Looking for the right elastic constant C11 among crystals that contain tellurium

We are looking for a crystal with an elastic constant C11 of 214.8 GPa, within 5.0 GPa, among 9 crystals that contain tellurium. The elastic constant C11 of each candidate is calculated with SevenNet-l3i5 in SevenNet, one by one.

We can start from earlier results, which give the following values of volume per atom for the candidates.

```
candidate    structure  volume per atom (Å³)
Li2SnTeO6           R3                10.775
Li3VTe3S           R3m                29.850
Mn2HgTe2Se        P3m1                31.051
MgZnCdTe3         P3m1                33.451
Hg5Te4Se         I-4m2                35.683
Te5S3            Pm-3m                26.986
Zn3Cd2Te2S3        R3m                26.265
Sn3Te2S          P-3m1                29.774
ThTe         rock salt                31.556
```

Previous results give us a rule of thumb for crystals that contain tellurium. When their volume per atom is larger, their elastic constant C11 is mostly lower, and this guides the choice. Mn2HgTe2Se goes first, and its elastic constant C11 comes out at 58.1 GPa. The value lies below the target. A crystal with a smaller volume per atom should help, so Li2SnTeO6 (10.775 Å³) is next, giving 217.2 GPa. With this result, the search is over: this is the crystal we wanted, found after two runs.